Out of 9 sheets that contain sulfur, we want the one with a minimum direct gap of 0.95 eV, within 0.02 eV. Candidates are calculated in turn with rVV10, using the unnamed code.

For each candidate, the mean nearest-neighbour distance is already known from earlier calculations, as listed here.

| candidate | form | mean nearest-neighbour distance (Å) |
|---|---|---|
| Bi4Se3S3 | single layer | 2.757 |
| GeS | single layer | 2.445 |
| SnS | 3 layers | 2.658 |
| PtSn2Se3S3 | 2 layers | 2.570 |
| Sb6Te4Se4S | single layer | 2.949 |
| Mo2SeS3 | 2 layers | 2.454 |
| ScGe2SbS5 | single layer | 2.674 |
| HfSn3S8 | 2 layers | 2.601 |
| Bi4Sb2Te8S | 2 layers | 3.080 |

For sheets that contain sulfur, earlier results point to a pattern: when the mean nearest-neighbour distance is larger, the minimum direct gap is mostly smaller. We choose candidates with that in mind. The first candidate is Bi4Sb2Te8S, and its minimum direct gap comes out as 0.46 eV. Too low, which points to a smaller mean nearest-neighbour distance. Bi4Se3S3, at 2.757 Å, gives 1.12 eV. That is too high, so the next pick has a larger mean nearest-neighbour distance: Sb6Te4Se4S, at 2.949 Å. It gives 0.97 eV. The search stops with this crystal, since it is the one we were looking for.